### Choosing among crystals of space group Immm by density

Which of 10 crystals of space group Immm has a density of 9.1 g/cm³, to within 0.2 g/cm³? The density is calculated for one candidate at a time, with PET-OMAD-S in UPET 0.3.1. The mean atomic mass needs no calculation, as it is known for all candidates. It is shown in the table below.

| candidate | mean atomic mass (u) |
|---|---|
| NbAl2C3 | 30 |
| K2PdSe2 | 69 |
| Y2Sc3N5 | 38 |
| ZrTi4N5 | 35 |
| CdPb2TeSe2 | 135 |
| Zr2TiN3 | 45 |
| SiSn3O8 | 43 |
| Hf2TiO6 | 56 |
| KC | 26 |
| Zr2HfN3 | 67 |

In earlier results for crystals of space group Immm, crystals with a higher mean atomic mass have usually had a higher density. The search makes use of this trend.

The first candidate is SiSn3O8, whose density comes out at 6.4 g/cm³.

To bring the value up, we pick a crystal with a higher mean atomic mass: Zr2HfN3, at 67 u. This gives 9.6 g/cm³.

The result is above the target, so we move to a crystal with a lower mean atomic mass. We choose Hf2TiO6 (56 u), which gives 9.1 g/cm³.

This is the crystal we were looking for, so the search stops here.